Choosing the pressure at which BeTe (zinc blende) attains a required volume per atom

At which pressure does the volume per atom of BeTe (zinc blende) reach 20.8 Å³, to within 0.1 Å³? Calculations with PET-OMat-S in UPET 0.3.1 are used to find out. Calculations can be run only at the following settings: 0, 2, 4 and 6 GPa.

The first run, at 4 GPa, gives 21.3 Å³. As things stand the result is too high. We know that pressure lowers the volume per atom, and this points towards 6 GPa. That setting gives 20.8 Å³. The value lies inside the tolerance, so the search finishes with two runs.